### Screening crystals of three elements for a given volume per atom

Which of these 10 crystals of three elements comes to a volume per atom of 23.392 Å³, within 0.400 Å³? Each is calculated in turn with MACE-MPA-0 using MACE 0.3.16. The table below gives the known mean atomic mass of every candidate.

| candidate | structure | mean atomic mass (u) |
|---|---|---|
| AlB3Sb4 | P-43m | 68.3 |
| CdCoO2 | P4/mmm | 50.8 |
| MgSiO3 | R-3 | 20.1 |
| NaMgAs | P4/nmm | 40.7 |
| CaPbP | P-6m2 | 92.8 |
| NaAu4Bi2 | R-3m | 175.5 |
| Ta6GaGe | Pm-3 | 153.5 |
| BaNi2As2 | C2/m | 80.9 |
| VSbO5 | Pm | 36.1 |
| Mg3ZnO4 | Pm | 25.3 |

Earlier results for crystals of three elements show that those with a higher mean atomic mass mostly have a larger volume per atom. This guides the choice among the candidates.

1. We begin with CdCoO2. Its volume per atom comes out as 12.113 Å³.
2. This is too low, so a crystal with a higher mean atomic mass is next: Ta6GaGe, with 153.5 u. It gives 16.663 Å³.
3. The last value is too low. A higher mean atomic mass points to NaAu4Bi2, at 175.5 u, which gives 23.099 Å³.

That settles the search: this crystal is the one wanted.